The question in this part is which of 14 crystals of three elements has an effective hole mass of 2.156 mₑ, within 0.080 mₑ, where the effective hole mass is calculated for one candidate at a time with PBE in CP2K. These calculations start from crystal structures which had been relaxed with r2SCAN beforehand. The following table summarises the band gap of each candidate as known from earlier calculations.

```
candidate	structure	band gap (eV)
ZrSiC2	P6_3mc	0.735
Y3Ga4N7	C2/m	1.560
LiTaN2	R-3m	1.478
Al3InO6	R3	3.735
Zr3HfSe8	Amm2	0.355
Al4GaAs5	Cm	1.525
Si5SnC6	Pm	0.921
FeSbO3	R3m	0.998
TlSbO3	R-3	2.492
TaNb5O15	P1	2.632
TaAgO3	Fd-3m	1.033
YNbO4	P2_1/c	2.160
Zr3HfS8	P1	0.751
Zr3GeO8	Pmmm	1.291
```

Among crystals of three elements, previous results suggest that when the band gap is larger, the effective hole mass is mostly larger too, so this relation was used to select candidates. The first calculation was done for LiTaN2, and the result is 0.388 mₑ. The result is too low, which points to a larger band gap. The next candidate is therefore TaNb5O15, with a band gap of 2.632 eV, and it gives 1.982 mₑ. This is too low, so the next candidate should have a larger band gap: Al3InO6, with a band gap of 3.735 eV, which gives 2.177 mₑ. This value is sufficiently close to the target, so this crystal is the one the search was aiming for.